Selecting among crystals that contain boron by mean nearest-neighbour distance

Among 13 crystals that contain boron, we look for one with a mean nearest-neighbour distance of 1.9583 Å, to within 0.0300 Å. Candidates are calculated one after another with PBEsol in VASP.

The table below lists the mean atomic mass of every candidate, known beforehand.

```
candidate  structure  mean atomic mass (u)
AlB3N4          Amm2                 14.43
VBe2BO6           R3                 17.58
ScInBN3         P3m1                 35.43
Al3BAs2P2       P3m1                 37.94
HfBN2Cl        I-4m2                 50.55
W2SiB          P-6m2                101.64
YAl3B2N6          Cm                 22.96
FeNiB2        Pmc2_1                 34.04
CeGa3B3          R3m                 54.53
BSbAsP           R3m                 59.62
MgHf2B6         R-3m                 49.57
Pd2B          I4/mcm                 74.55
Al3In2BN6         P1                 33.79
```

Guide for the search: in earlier results for crystals that contain boron, a higher mean atomic mass mostly came with a larger mean nearest-neighbour distance.

Starting with YAl3B2N6, the mean nearest-neighbour distance comes out as 1.6914 Å. This is too low, so the next candidate has a higher mean atomic mass: MgHf2B6, at 49.57 u. It gives 2.0229 Å. The result is too high. With a lower mean atomic mass of 35.43 u, ScInBN3 is next and gives 2.0877 Å. The rule of thumb fails for ScInBN3, whose result moved away from the target. The mean atomic mass is therefore not the only thing that counts. To bring the result down, the search picks a crystal with a lower mean atomic mass: Al3In2BN6 (33.79 u). It gives 1.8077 Å. Too low, so we move to a higher mean atomic mass. For FeNiB2, with 34.04 u, the result is 1.9502 Å. Its value matches the target of 1.9583 Å within the tolerance, so this is the crystal we were looking for.